For SnPb2Se3 (P-3m1), the pressure giving a density of 7.43 g/cm³ (within 0.03 g/cm³) is determined by r2SCAN calculations in the unnamed plane-wave code. Only the settings 0, 1, 2, 3 and 4 GPa are accessible to the calculations.

Starting at 4 GPa, the result is 7.93 g/cm³. Because pressure raises the density, a value that is too high points to the next setting, 3 GPa. It gives 7.81 g/cm³. Fitting a straight line to the last two runs puts the target near −0.2 GPa. At 0 GPa, the nearest available setting, the result is 7.41 g/cm³. The result is within tolerance, which ends the search after three runs.

The runs described above are collected below in the order performed.

```
pressure (GPa),density (g/cm³)
4,7.93
3,7.81
0,7.41
```